It is to be found which of 10 crystals that contain zirconium reaches a mean nearest-neighbour distance of 2.664 Å to within 0.020 Å. For this, PBE calculations in VASP are run on one candidate at a time.

Each candidate is listed below with its mean atomic mass, which was known beforehand.

| candidate | structure | mean atomic mass (u) |
|---|---|---|
| Zr2Ti3N5 | C2/m | 39.6 |
| ZrSi3Ge4 | Amm2 | 58.2 |
| CaZrS3 | R32 | 45.5 |
| ZrTi2O | Cmmm | 50.7 |
| ZrHfSiGeS8 | I-4 | 52.2 |
| Lu3ZrS4 | Pm-3m | 93.0 |
| BaSrZr2O6 | Fm-3m | 50.3 |
| Zr4Mo2BN | P-3m1 | 72.7 |
| ZrNb3Mo2N6 | P3m1 | 53.8 |
| Zr2HfNi3 | Amm2 | 89.5 |

Among crystals that contain zirconium, a higher mean atomic mass has mostly been found together with a larger mean nearest-neighbour distance in earlier results. The choice of the next candidate is guided by this. A first calculation was made for ZrNb3Mo2N6, giving 2.214 Å. Since the result was too low, Zr2HfNi3 was chosen next for its higher mean atomic mass of 89.5 u. A value of 2.647 Å was obtained. This is the crystal that was looked for, and no further candidates are examined. In total, two runs were required.